We look for a crystal among 10 crystals of three elements with an effective electron mass of 0.508 mₑ. A deviation of up to 0.020 mₑ is accepted. Each candidate is calculated separately with CP2K at the PBE level. All calculations start from structures relaxed with r2SCAN. The table below shows the band gap for each candidate. These values come from earlier calculations.

```
candidate         band gap (eV)
WSnO5 (I4mm)               2.08
HfSiC2 (P6_3mc)            1.15
KSbO3 (R-3)                2.95
CaAl2C2 (P-3m1)            0.81
NaZnF3 (Pnma)              3.91
MgSiO3 (Cm)                1.53
BaSiF6 (P2/m)              1.86
Ge2SnO6 (C222)             2.68
ZrHf3O8 (Pm-3m)            3.60
Zn3Se2S (Cmc2_1)           1.58
```

The choice is guided by earlier results for crystals of three elements. They show that a larger band gap mostly comes with a larger effective electron mass.

1. First up is MgSiO3, with an effective electron mass of 0.436 mₑ.
2. Below target. The next choice is BaSiF6, with a larger band gap of 1.86 eV. Its result is 0.525 mₑ.

The result is close enough to the target. So this crystal is the one we wanted.